To find a crystal among 9 films that contain sulfur whose electron affinity equals 3.923 eV within 0.080 eV, we calculated the electron affinity candidate by candidate using PBE in SIESTA. The geometries underlying these results were relaxed with PBEsol in a preceding step. Values of the band gap for all candidates are available from earlier calculations and are listed below.

| candidate | crystal structure | film | band gap (eV) |
|---|---|---|---|
| Si2P2S(010) | Cmc2_1 | 9.4 Å | 1.170 |
| GaInS2(100) | Pmn2_1 | 5.7 Å | 0.724 |
| TiCdCu2S4(100) | I-42m | 5.4 Å | 1.382 |
| Ga2S3(010) | Cc | 6.4 Å | 2.070 |
| BaCSNCl(010) | P2_1/m | 9.2 Å | 4.063 |
| Pb5SeS4(11-20) | R-3m | 8.4 Å | 1.237 |
| MgZn2CdS4(11-20) | P3m1 | 3.9 Å | 3.275 |
| MgHg2Te2S(100) | Imm2 | 6.7 Å | 0.938 |
| Sr2MgB2S6(100) | C2/m | 14.5 Å | 1.470 |

The choice of candidates was guided by earlier results for films that contain sulfur, in which a larger band gap mostly goes together with a smaller electron affinity.

The search started with Sr2MgB2S6(100), whose electron affinity comes out as 2.549 eV. As the value lies below the target, the search continued with GaInS2(100), which has a smaller band gap of 0.724 eV and gives 4.764 eV. Going by a linear estimate through the last two results, the target lies at a band gap near 1.007 eV. Among the remaining crystals, MgHg2Te2S(100) is closest with 0.938 eV, and it gives 3.943 eV. Its value matches the target of 3.923 eV within the tolerance, so this is the crystal that was sought.